A crystal with a set elastic constant C12, sought among crystals that contain magnesium

The task is to find, among 11 crystals that contain magnesium, a crystal whose elastic constant C12 is 26 GPa, with a tolerance of 3 GPa. Each candidate is calculated in turn using PET-OMAD-S in UPET 0.3.1. Previous calculations provide the mean nearest-neighbour distance of each candidate, and the table below gathers them together.

| candidate | structure | mean nearest-neighbour distance (Å) |
|---|---|---|
| MgGa2P2 | P6_3/mmc | 2.4608 |
| Mg2TeS | R3m | 2.5340 |
| Li2MgTl | Heusler | 2.8882 |
| MgCdGe2O6 | R3 | 1.9313 |
| MgTl2C2 | P-3m1 | 2.3569 |
| MgHg2S3 | I-4m2 | 2.4941 |
| MgZn2N2 | P-3m1 | 2.0813 |
| MgZn2S3 | P3m1 | 2.3374 |
| MgAg3 | Cu3Au type | 2.8821 |
| LaMg2 | cubic Laves | 3.2479 |
| MgPbAs2 | P3m1 | 2.6263 |

Within crystals that contain magnesium, earlier calculations suggest that a larger mean nearest-neighbour distance usually comes with a lower elastic constant C12. That tendency guides which candidate is tried next.

The search begins with MgZn2N2, for which the calculation gives 106 GPa.

That is too high, so the next candidate is a crystal with a larger mean nearest-neighbour distance: Li2MgTl, whose mean nearest-neighbour distance is 2.8882 Å. It gives 27 GPa.

This crystal meets the requirement, and the search is complete.